**Tuning the band gap of Zn3CdO4 (Cm) by biaxial strain in the (001) plane**

The question here concerns Zn3CdO4 (Cm): for what biaxial strain in the (001) plane is its band gap equal to 0.20 eV, within 0.01 eV? I address it with PBEsol+D3(BJ), as implemented in GPAW 26.7.0. I did not relax the structures with the method used for the properties but beforehand, with PBE. The available data are limited to the settings 0, +0.75, +1.5 and +2.25 %.

The first run, at +2.25 %, gives 0.17 eV.

I began at one end of the range of settings, and the result there was too low. All remaining candidates lie on the opposite side, so the second run uses +1.5 %. It gives 0.20 eV. With this result inside the tolerance, no further runs are needed. The search took two runs.